I want the biaxial strain in the (001) plane that brings the strain normal to the plane of Mg2ZnCdSeS3 (Cm) to -3.97 %, within 0.40 %, and I find it through PBEsol+D3(BJ) calculations in VASP. The workflow only runs at a fixed set of settings, so I can choose among -2.4, -1.2, +1.2 and +2.4 % and no other values.

I start at -2.4 %, which gives 3.45 %. At this point the result was too high. It is known that a crystal that is stretched in a plane usually gets thinner across it, so the next run used -1.2 % and gave 1.76 %.

From the last two runs, a linear estimate gives roughly +2.9 %. I use +2.4 %, as close as the settings allow, and get -3.73 %. With that, the target is met and no further runs are needed.

The following table gives the complete sequence of runs, in the order I ran them.

| strain (%) | normal strain (%) |
|---|---|
| -2.4 | 3.45 |
| -1.2 | 1.76 |
| 2.4 | -3.73 |